A target elastic constant C33 among crystals that contain zirconium

The aim is to find, among 16 crystals that contain zirconium, one whose elastic constant C33 comes to 467.5 GPa, within 10.0 GPa. I ran PBEsol in Quantum ESPRESSO for one candidate at a time.

The table below lists the volume per atom of each candidate, taken from earlier calculations.

```
candidate           volume per atom (Å³)
Li2ZrN2 (P-3m1)                     9.97
ZrO2 (P4_2/nmc)                    11.09
Zr2HfCN2 (P-3m1)                   11.99
ZrHfTi2N4 (P4mm)                   10.58
ZrNbSi (P3m1)                      18.84
ZrSiO4 (I4_1/amd)                  10.91
ZrHfSiGeO8 (I-4m2)                 11.18
ZrSi2SnO8 (I-4m2)                  10.81
ZrSiC2 (P3m1)                      13.17
ZrAs (P6_3/mmc)                    19.90
ZrSiSe (P4/nmm)                    17.94
ZrHfN2O (I4mm)                     17.31
ZrSiS (P4/nmm)                     16.56
ZrTi2NbN4 (P4mm)                   10.29
Zr2NbSi2 (P4/mbm)                  17.31
ZrVC2 (P4/mmm)                     10.81
```

For crystals that contain zirconium, the earlier data suggest a pattern: the volume per atom and the elastic constant C33 mostly move in opposite directions. So when I needed a lower elastic constant C33, I looked at candidates with a larger volume per atom.

The search began with Zr2NbSi2, which gave an elastic constant C33 of 241.7 GPa. The result was below the target, so the next run was Zr2HfCN2, with its smaller volume per atom of 11.99 Å³. It gave 445.4 GPa. A straight line through the last two results puts the target at a volume per atom of about 11.41 Å³. Of the candidates left, ZrHfSiGeO8 comes nearest with 11.18 Å³, and it gave 466.5 GPa. Since this result is within the tolerance, I stopped here. This is the crystal the search was for.